### Screening crystals that contain nitrogen for a crystal with a given density of states near the Fermi level

Which of 10 crystals that contain nitrogen has a density of states near the Fermi level of 0.322 states/eV per atom, within 0.009 states/eV per atom? We answer this by calculating candidates one by one with LDA in FLEUR. All structures were first relaxed with r2SCAN and then used as they were.

The following table gives the known mean atomic mass for every candidate.

<table>
<tr><th>candidate</th><th>mean atomic mass (u)</th></tr>
<tr><td>HfTiN2 (P-6m2)</td><td>63.6</td></tr>
<tr><td>TaN (P-62m)</td><td>97.5</td></tr>
<tr><td>TaNbW2C2N2 (Pmm2)</td><td>86.7</td></tr>
<tr><td>ScTiN2 (R-3m)</td><td>30.2</td></tr>
<tr><td>HfTaVN3 (P-6)</td><td>75.4</td></tr>
<tr><td>Zr4C3N (Pm-3m)</td><td>51.9</td></tr>
<tr><td>WN (Cm)</td><td>98.9</td></tr>
<tr><td>Hf4TiN5 (I4/mmm)</td><td>83.2</td></tr>
<tr><td>NbV2N3 (P-6)</td><td>39.5</td></tr>
<tr><td>Nb4AlSiN2 (P-6m2)</td><td>56.8</td></tr>
</table>

Earlier results for crystals that contain nitrogen show that those with a higher mean atomic mass mostly have a lower density of states near the Fermi level. This guides the choice of the next candidate.

We begin with TaN, which gives 0.103 states/eV per atom. Being below the target, this points to a lower mean atomic mass, so we try Zr4C3N at 51.9 u. It yields 0.210 states/eV per atom. This is too low, so we turn to a crystal with a lower mean atomic mass: ScTiN2, with 30.2 u. It gives 0.327 states/eV per atom. This is the crystal we wanted, and the search ended after three runs.